### Thickness of a film with (110) faces as a means to set the density of states near the Fermi level of Al4Ni3Pt (P4/mmm)

The target is a density of states near the Fermi level of 0.429 states/eV per atom ± 0.002 states/eV per atom for Al4Ni3Pt (P4/mmm). The required thickness of a film with (110) faces is found from PBEsol runs in VASP. Calculations are available only at 4.1, 6.1, 8.2 and 10.2 Å.

At 6.1 Å, the result is 0.465 states/eV per atom.

Too high, but the trend is not yet known. A second run at 10.2 Å yields 0.428 states/eV per atom.

After two runs, the result at 10.2 Å, 0.428 states/eV per atom, matches the target.